Which of 16 crystals that contain chlorine has an effective electron mass of 0.231 mₑ, within 0.020 mₑ? Candidates are calculated one by one, using PBE in FLEUR MaX-R8.1. Relaxed structures from r2SCAN served as the starting point for these calculations. For each candidate, the band gap from previous calculations is tabulated below.

| candidate | structure | band gap (eV) |
|---|---|---|
| InCdS2Cl | P2/m | 0.659 |
| ScCdS2Cl | P2/m | 1.133 |
| CsPbCl3 | cubic perovskite | 2.088 |
| KCl | rock salt | 5.194 |
| BaClF | P4/nmm | 5.432 |
| Rb2SnCl6 | Fm-3m | 2.562 |
| TlCl | rock salt | 2.407 |
| Sr2Cl2O | Cmmm | 3.458 |
| LiCuCl2 | R-3m | 1.891 |
| CsPbICl2 | P4/mmm | 1.565 |
| CsSnI2Cl | P4/mmm | 0.352 |
| AlCdS2Cl | P2/m | 1.280 |
| NaCl | rock salt | 5.209 |
| LiAuCl2 | R-3m | 0.838 |
| PbClF | P4/nmm | 3.457 |
| GaCdS2Cl | P2/m | 0.725 |

The selection draws on earlier results for crystals that contain chlorine, in which a larger band gap has mostly been accompanied by a larger effective electron mass. Rb2SnCl6 was calculated first and gives 0.508 mₑ. Since the value is too high, the search moves to a smaller band gap and takes CsSnI2Cl (0.352 eV), which yields 0.080 mₑ. The last two results, joined by a straight line, point to a band gap of about 1.132 eV. ScCdS2Cl, with 1.133 eV, is the closest remaining candidate and gives 0.299 mₑ. The straight line through the two latest results meets the target at a band gap of about 0.890 eV. Among the remaining crystals LiAuCl2, with 0.838 eV, is closest, and its result is 0.355 mₑ. The result for LiAuCl2 does not follow the trend with band gap, so the band gap is clearly not all that counts. Since the value is too high, the search moves to a smaller band gap and takes InCdS2Cl (0.659 eV), which yields 0.198 mₑ. The value falls short of the target. We therefore moved to GaCdS2Cl, whose band gap is larger at 0.725 eV, and obtained 0.217 mₑ. The result lies within tolerance of the target of 0.231 mₑ, so the search closes with this crystal.